In this section I look for the biaxial strain in the (001) plane that brings the mean nearest-neighbour distance of Si3Ge2Sn3C4 (Cm) to 2.0729 Å, within 0.0008 Å, with calculations done in MACE 0.3.16 at the MACE-MPA-0 level. Only the settings -1.6, -0.8, 0, +0.8 and +1.6 % were available for the runs.

The first run, at 0 %, gives 2.0806 Å.

Physics gives a clear hint here: stretching a crystal usually moves its atoms apart. With the value too high, the next setting to try was -1.6 %, and it produced 2.0724 Å.

As this falls within the allowed deviation from 2.0729 Å, the search stopped here, having taken two runs in total.

By interpolating between the runs, exactly 2.0729 Å would correspond to a setting of about -1.502 %.